The question here is at which biaxial strain in the (001) plane the c-axis product of resistivity and mean free path of ZrMo2 (cubic Laves) reaches 11.0 ×10⁻¹⁶ Ω m², within 0.1 ×10⁻¹⁶ Ω m². It is answered with PBEsol calculations in the unnamed plane-wave code. For this question the available runs cover -2.4, -1.2, +1.2 and +2.4 % only.

The search begins at +1.2 %, where the result is 11.8 ×10⁻¹⁶ Ω m². The result is above what is sought. To learn which way the setting should change, a second calculation is done at -2.4 %, which gives 10.6 ×10⁻¹⁶ Ω m².

A straight line through the last two runs reaches the target at about -1.2 %. The nearest available setting is -1.2 %, which gives 11.0 ×10⁻¹⁶ Ω m². With this the result falls inside the tolerance, so no further runs are needed.